The question is at which strain along [100] under uniaxial stress the volume per atom of Cd2TeSe (P4/nmm) reaches 24.601 Å³, within 0.020 Å³. I approached it with PBEsol calculations in GPAW 26.7.0. Runs are possible at -1.5, 0, +1.5 and +3 % and at no other settings.

At +1.5 %, the calculation gives 24.703 Å³.

Because stretching a crystal usually gives it more volume, and the current value is too high, the appropriate next step is 0 %. The run there gives 24.607 Å³.

That is close enough to the target of 24.601 Å³, and the search concludes after two runs.